### Search for a prescribed ionisation energy among films that contain selenium

Among 10 films that contain selenium, we seek one with an ionisation energy of 4.816 eV ± 0.050 eV, computing candidates in turn with PBEsol using Quantum ESPRESSO 7.5.

From earlier calculations, the candidates have the following band gaps:

\begin{tabular}{lrrr}
\hline
candidate & crystal structure & film & band gap (eV) \\
\hline
MgZnSe2(11-20) & R3m & 6.1 Å & 2.3 \\
Sn2TeSe(11-20) & R-3m & 4.3 Å & 1.0 \\
CdHg4Te4Se(11-20) & R3m & 9.1 Å & 0.7 \\
Pb2SeS(11-20) & R-3m & 4.2 Å & 1.6 \\
Pb5TeSe4(110) & C2/m & 8.2 Å & 0.9 \\
ZnHgSeS(11-20) & R3m & 16.3 Å & 0.7 \\
Be3Te2Se(110) & – & 12 Å, Se at the surface & 1.6 \\
BeCdSeS(11-20) & R3m & 7.7 Å & 2.3 \\
BiSeCl(001) & Pnma & 11.2 Å & 1.6 \\
Cd3HgTe3Se(11-20) & R3m & 11.3 Å & 1.0 \\
\hline
\end{tabular}

Guided by earlier results, in which films that contain selenium with a larger band gap mostly show a higher ionisation energy, the search proceeds accordingly. For Pb5TeSe4(110), the first candidate, the ionisation energy is 4.701 eV. The result falls short of the target. Next is Sn2TeSe(11-20), with a larger band gap of 1.0 eV, which yields 4.771 eV. This crystal meets the target of 4.816 eV, ending the search after two runs.